### Finding the pressure that gives Sr2CaF6 (Immm) a chosen density

For Sr2CaF6 (Immm), I searched for the pressure that gives a density of 4.27 g/cm³ within 0.03 g/cm³, using calculations with PBEsol in Quantum ESPRESSO. The settings available to me were 0, 5, 10 and 15 GPa, and no others.

The first calculation was at 0 GPa, and the result was 4.05 g/cm³. Because pressure raises the density, and my value was too low, I tried 10 GPa next and obtained 4.48 g/cm³. A straight line through the last two runs reaches the target at about 5.1 GPa. The nearest setting I could use was 5 GPa, and it gave 4.29 g/cm³. The result is within the tolerance, which ended the search after three runs.